**Shear modulus of ScN (rock salt) as a function of share of Sc replaced by Al**

Which share of Sc replaced by Al brings the shear modulus of ScN (rock salt) to 173.6 GPa? We accept results within 3.0 GPa. Each run is done with VASP at the RPBE level. Only the settings 0, 25, 50, 75 and 100 % are available for runs.

We start at 0 %. The result is 145.8 GPa.

Run one sat at the edge of the available settings. The value it gave was too low. So the search can only move one way from here. Next up is 50 %, which gives 158.1 GPa.

We moved in the right direction but fell short. So we go on to 100 %. The result is 206.4 GPa.

A linear estimate from the last two points puts the target near 66 %. We run 75 %, the closest setting. It gives 174.7 GPa.

The result falls within the tolerance. The search is done, with four runs in total.